### Which share of Li replaced by Na brings the formation energy of Li8HfO6 (R-3) to a set value

The question is which share of Li replaced by Na gives Li8HfO6 (R-3) a formation energy of −1.955 eV/atom, to within 0.020 eV/atom, and it is answered by PBEsol calculations in Quantum ESPRESSO. Calculations are available only at 0, 12.5, 62.5, 75 and 100 %, so the answer has to be chosen from among these settings.

The first run, at 12.5 %, gives −2.189 eV/atom. Since the result is too low and a single point gives no direction, a second run at 0 % is needed. It yields −2.296 eV/atom.

Drawing a straight line through the last two results, we expect the target near 40 %. We therefore run at 62.5 %, the closest available setting, and obtain −1.944 eV/atom. The result agrees with −1.955 eV/atom to within the tolerance, and no further runs are needed.